# Finding the pressure that gives Cr4AlCuS8 (F-43m) a target volume per atom

At what pressure does Cr4AlCuS8 (F-43m) reach a volume per atom of 16.720 Å³, to within 0.090 Å³? To find out, we run PBE calculations in VASP at several settings. The set of settings that can be run is fixed to 0, 3, 6, 9 and 12 GPa.

To begin, we calculate at 12 GPa. The result is 15.923 Å³. So far the value is too low, and pressure lowers the volume per atom. That points to 6 GPa as the next setting, and it gives 16.668 Å³. Since the value is within the tolerance, the workflow stops at this point.